The target is an in-plane stress of -5.6 GPa for Mg3BN3 (P4/mmm), with a tolerance of 0.5 GPa. The setting varied is the biaxial strain in the (001) plane. Each run uses PET-OMat-S in UPET 0.3.1. Calculations are available only at -2, -1, +1 and +2 %.

The starting point is -1 %. There the value is -2.5 GPa. A result that is too high calls for a change of setting. The change is chosen because more stretching needs more tensile stress. -2 % is taken next. It yields -5.5 GPa. The result at -2 %, -5.5 GPa, meets the target. No further run is needed.